The question is which of 8 crystals of space group Cmcm that contain boron has a density of 8.410 g/cm³, to within 0.100 g/cm³. To answer it, we calculate the density candidate by candidate, using CHGNet 0.3.0 in the chgnet package.

The table below lists the mean atomic mass of each candidate, which we already know.

<table>
<tr><th>candidate</th><th>mean atomic mass (u)</th></tr>
<tr><td>Y3FeB7</td><td>36</td></tr>
<tr><td>CrB</td><td>31</td></tr>
<tr><td>NiB</td><td>35</td></tr>
<tr><td>Re3B</td><td>142</td></tr>
<tr><td>Y3ReB7</td><td>48</td></tr>
<tr><td>Y3MnB7</td><td>36</td></tr>
<tr><td>NiPd2B3</td><td>51</td></tr>
<tr><td>MoB</td><td>53</td></tr>
</table>

To choose well, we use what earlier results show for crystals of space group Cmcm that contain boron, namely that a higher mean atomic mass mostly comes with a higher density. For Re3B, the first one we try, the density is 18.730 g/cm³. To bring the value down, we go to a crystal with a lower mean atomic mass: NiPd2B3, at 51 u. This gives 8.469 g/cm³. This crystal meets the target of 8.410 g/cm³, so no more candidates need to be checked. In total the search took two runs.